### Search over biaxial strain in the (001) plane for a target density of Al6Cu3IrRu4 (Amm2)

I searched for the biaxial strain in the (001) plane that gave Al6Cu3IrRu4 (Amm2) a density of 8.578 g/cm³ within 0.008 g/cm³, calculating each setting with PBEsol in the unnamed plane-wave code. The set of settings open to calculation was 0, +0.5, +1 and +1.5 %, and nothing else.

Starting at 0 %, I got 8.630 g/cm³.
With the result too high, I used the fact that stretching a crystal usually lowers its density to pick the side of the next step. +0.5 % gave 8.578 g/cm³.
That matched the target of 8.578 g/cm³ within the tolerance, so I stopped.